This part of the work searches over biaxial strain in the (0001) plane for ZnCdSeS (P3m1) until its band gap matches 1.13 eV to within 0.01 eV, using HSE06@PBE calculations in GPAW. For the geometry, we relied on structures relaxed earlier with PBEsol. Runs are only possible at -3, -2, -1 and 0 %.

First up is the run at 0 %, which gives 1.42 eV. A value that is too high from the very end of the range narrows things down to one side. Our next run therefore used −2 %, and it returned 1.25 eV. The linear estimate from the two most recent runs is about −3.4 %, so we went to the nearest available setting, −3 %. That gives 1.13 eV. This meets the target of 1.13 eV within the tolerance, and the search is finished.